Picking a candidate from crystals of space group Fm-3m with a given mean nearest-neighbour distance

Out of 12 crystals of space group Fm-3m, the goal is one with a mean nearest-neighbour distance of 2.087 Å, within 0.030 Å. Candidates are calculated one after another with r2SCAN+rVV10 in VASP. The mean atomic mass is already known for every candidate, as listed below.

| candidate | mean atomic mass (u) |
|---|---|
| Ba2ZrTaO6 | 64.28 |
| Rb2TeBr6 | 86.44 |
| Rb2SnBr6 | 85.45 |
| Y6AlGaC2 | 65.42 |
| Sr2ZnWO6 | 52.05 |
| LiHf2BiO6 | 66.89 |
| TiSnPb2O6 | 67.70 |
| TaMo3 | 117.20 |
| NaTl2RhF6 | 64.86 |
| Ba2NiMoO6 | 52.53 |
| Cu7W | 78.58 |
| Cs2PtI6 | 135.81 |

Earlier results for crystals of space group Fm-3m show that those with a higher mean atomic mass mostly have a larger mean nearest-neighbour distance. That is a useful guide when choosing the next candidate.

First up is Cs2PtI6, with a mean nearest-neighbour distance of 2.990 Å. To bring the value down, the next candidate needs a lower mean atomic mass. That is LiHf2BiO6, with 66.89 u, which gives 2.196 Å. A linear estimate from the last two results suggests a mean atomic mass of about 57.43 u. Among those left, Ba2NiMoO6 is closest with 52.53 u. Its result is 2.124 Å. Too high. A lower mean atomic mass should help, so Sr2ZnWO6 is next, with a mean atomic mass of 52.05 u, and it gives 2.108 Å. So this crystal is the one, found after four runs.